## Search over share of B replaced by Al for a chosen lattice parameter c of BP (wurtzite)

Aim of these runs: find the share of B replaced by Al at which the lattice parameter c of BP (wurtzite) comes to 5.257 Å within 0.050 Å. Method: LDA, program: GPAW 26.7.0. Runs are possible at 0, 33.3, 50, 83.3 and 100 % only, so I have to work with those points.

Run 1, at 83.3 %, gives 6.127 Å. The value is above the target, but one point is not enough to know which way to go. At 100 % I get 6.304 Å. From a straight line through the last two runs the target should lie at about 1 %. At 0 %, the closest I can use, I get 5.242 Å. That is within the tolerance, so I stop here after three runs.